At which biaxial strain in the (010) plane does TaNbCN (Pmm2) have a Fermi velocity of 3.657 ×10⁵ m/s, within 0.010 ×10⁵ m/s? To be answered by PBEsol calculations in Quantum ESPRESSO. Runs are available only at -1.2, 0, +1.2 and +2.4 %.

First run at 0 % gives 3.838 ×10⁵ m/s. Above target, direction unknown from one point. Second run at +2.4 % gives 3.651 ×10⁵ m/s. This is within the tolerance around the target of 3.657 ×10⁵ m/s, so the search ends here after two runs. For reference: 3.657 ×10⁵ m/s exactly at about +2.32 % (interpolated).